### Finding a target effective hole mass among crystals that contain scandium

We search 12 crystals that contain scandium for one whose effective hole mass equals 0.723 mₑ within 0.070 mₑ. Each candidate requires a calculation with PBE, carried out in SIESTA 5.4.2. The calculations use structures that had previously been relaxed with PBEsol.

The following table gives the band gap of the candidates, as obtained in earlier calculations.

```
candidate,structure,band gap (eV)
Sc6AlIn3N10,Pm,1.14
Sc2ZrPbO6,I-42m,2.69
Sc2AlGaSb4,P3m1,0.67
YSc2Al3N6,P2/m,0.72
YScAl2O6,R32,4.09
ScGaSi2O7,C2,4.17
Sc3AlInN5,P2/m,0.97
RbMg4ScAs4,P2/m,0.43
ScAl2InN4,R-3m,1.48
SrSc2ZrO6,R32,3.16
ScTa2AlO8,P2,3.51
ScAlGa2N4,P-42m,2.68
```

Since earlier results for crystals that contain scandium show that a larger band gap mostly comes with a larger effective hole mass, the candidates are chosen with this in mind.

The search opens with ScGaSi2O7. Its effective hole mass is 2.215 mₑ.

The result exceeds the target. The next candidate therefore has a smaller band gap: Sc3AlInN5 (0.97 eV), which gives 0.597 mₑ.

A straight line through the last two results puts the target at a band gap of about 1.22 eV. Of the remaining candidates, Sc6AlIn3N10 comes nearest (1.14 eV), and it gives 0.627 mₑ.

The value is below the target, which points to a larger band gap. Accordingly, ScAl2InN4 (band gap 1.48 eV) is calculated and gives 0.683 mₑ.

With this value the target of 0.723 mₑ is met within the tolerance, and this crystal is taken as the one sought.